**Determination of the biaxial strain in the (110) plane at which ScVO4 (I4_1/amd) attains a prescribed strain normal to the plane**

The task is to find the biaxial strain in the (110) plane at which the strain normal to the plane of ScVO4 (I4_1/amd) reaches 3.57 %, within 0.40 %. This is answered by calculations with PBEsol in Quantum ESPRESSO 7.5. The settings for which runs can be made are limited to -3, -1.5, +1.5 and +3 %. Values between or beyond these cannot be calculated.

The initial calculation at +3 % yields -3.51 %. It is known that a crystal that is stretched in a plane usually gets thinner across it. As the value so far is too low, the next setting lies on the side this indicates, and the run at +1.5 % gives -1.78 %. The straight line through the two most recent results meets the target at roughly -3.1 %. At -3 %, the nearest setting available, the result is 3.71 %. This is within the tolerance, and the search ends here.